**A screen of single layers that contain iodine for a chosen minimum direct gap**

Which of 12 single layers that contain iodine has a minimum direct gap of 2.6 eV, within 0.1 eV? The minimum direct gap is calculated for one candidate at a time with LDA in VASP. For each candidate, the mean nearest-neighbour distance is already known from previous calculations and is listed below.

```
candidate	mean nearest-neighbour distance (Å)
ZrHfI2N2	2.4245
ZrHfP2I2	2.7012
NbSI2	2.4974
ZrHfAs2I2	2.7630
CuI	2.5408
Sb2IBrO2	2.5485
CdI2	2.9432
HgI2	2.7789
CaSnI2F2	2.6469
NbSeI2	2.5522
SrSnI2F2	2.7295
MgI2	2.8789
```

The choice of candidates is guided by earlier results for single layers that contain iodine: there, a larger mean nearest-neighbour distance mostly comes with a larger minimum direct gap.

The search begins with SrSnI2F2, which gives 2.4 eV.

Because the value is too low, the search turns to ZrHfAs2I2, which has a larger mean nearest-neighbour distance (2.7630 Å). The calculation gives 0.9 eV.

The result for ZrHfAs2I2 moved away from the target, against the rule of thumb, so the mean nearest-neighbour distance is not all that decides the outcome. The search continues. Since the value is too low, a candidate with a larger mean nearest-neighbour distance is chosen next. This is CdI2, whose mean nearest-neighbour distance is 2.9432 Å, and its result is 2.6 eV.

This value matches 2.6 eV within the tolerance, so this crystal is the one that was looked for.